## A search of crystals that contain oxygen for a chosen maximum zone-centre phonon frequency without LO shift

The question is which of 11 crystals that contain oxygen has a maximum zone-centre phonon frequency without LO shift of 682 cm⁻¹, within 10 cm⁻¹. The maximum zone-centre phonon frequency without LO shift is calculated with PBE in VASP, one candidate at a time. Earlier calculations have already provided the mean nearest-neighbour distance of every candidate, summarised in the table that follows.

```
candidate     structure  mean nearest-neighbour distance (Å)
SnSiO4              I-4                                 1.69
LiTaO3             Cmcm                                 1.92
SrHf2PbO6        P4/mmm                                 2.24
Li8TiO6             R-3                                 1.94
ZrHfTiO6           P3m1                                 2.13
Ga2O3              Pbcn                                 1.97
Lu3GaO6              Cm                                 2.05
ZrGeO4           P4/mmm                                 2.15
SrTiO3             Imma                                 2.11
Na2O       antifluorite                                 2.42
SnSiO4         I4_1/amd                                 1.72
```

Earlier results for crystals that contain oxygen point to a tendency for the maximum zone-centre phonon frequency without LO shift to be lower when the mean nearest-neighbour distance is larger, and the search makes use of this.

The crystal SnSiO4 (I4_1/amd) comes first, and its maximum zone-centre phonon frequency without LO shift turns out to be 954 cm⁻¹. As the result is too high, the search moves to a larger mean nearest-neighbour distance and takes Lu3GaO6 (2.05 Å), which comes out at 666 cm⁻¹. A straight line through the last two results puts the target at a mean nearest-neighbour distance of about 2.03 Å. Of the candidates left, Ga2O3 comes nearest, at 1.97 Å, and gives 682 cm⁻¹. This meets the target of 682 cm⁻¹ within the tolerance, so this crystal is the match, after three runs.